**A crystal with a chosen band gap among crystals that contain tin**

This search covers 13 crystals that contain tin. The target band gap is 1.29 eV, within 0.10 eV. Candidates are calculated one after the other with r2SCAN in VASP 6.6.1. The crystal structures were relaxed beforehand with PBE, a different method.

For every candidate, the mean atomic mass is known in advance. It is listed below.

```
candidate,structure,mean atomic mass (u)
SiSn3O8,R-3,42.68
Ca2HfSnO6,I4/m,47.34
GeSnO4,P-42_1m,42.56
ZnSnN2,R3m,53.03
Cu2AuPdSn4,P2/m,113.17
ScNbSn2O6,Amm2,47.13
Si4SnC5,R3m,29.11
Ni3RuSn4,R3,94.00
La2SnPbO6,I4/m,69.97
K2SnBr6,P2_1/c,75.15
SiSn,rock salt,73.40
CuAgAuSn,F-43m,121.77
Si5Sn2C,Pm,48.73
```

Earlier data on crystals that contain tin: mean atomic mass and band gap mostly move in opposite directions. So a higher mean atomic mass points to a smaller band gap. This guides the selection. First candidate: Si5Sn2C. Its band gap comes out at 0.00 eV. Too low. So the next candidate has a lower mean atomic mass. This is Si4SnC5, at 29.11 u. Result: 1.34 eV. This is the crystal we were looking for. No further candidate is needed.